Candidates: 9 crystals of space group Cmc2_1 that contain phosphorus. Target formation energy: -0.9967 eV/atom, within 0.0300 eV/atom. Method: r2SCAN in VASP 6.6.1, one candidate at a time.

Earlier calculations supply the volume per atom for each candidate. The table below gives them.

```
candidate	volume per atom (Å³)
Ag5PS4	20.364
B3SbP2	13.615
BaSrHgP2	28.615
Ga3As2P	21.851
MoAsP	15.842
B3AsP2	12.297
BaSrCdP2	28.744
BaSrCuP2	27.218
Al3As2P	22.035
```

Earlier results cover crystals of space group Cmc2_1 that contain phosphorus. In these, the formation energy is mostly lower where the volume per atom is larger. The search uses this as a guide. The search starts with Ag5PS4. The result is -0.1546 eV/atom. The result is too high. Next is BaSrCdP2, with a larger volume per atom (28.744 Å³). It gives -1.1054 eV/atom. A straight line through the last two results points to a volume per atom of roughly 27.786 Å³. Among those left, BaSrCuP2 is nearest with 27.218 Å³. Its result is -0.9219 eV/atom. A straight line through the last two results puts the target at a volume per atom of about 27.840 Å³. Of the remaining candidates, BaSrHgP2 comes nearest, at 28.615 Å³. It gives -1.0155 eV/atom. The result matches -0.9967 eV/atom. This crystal is the answer.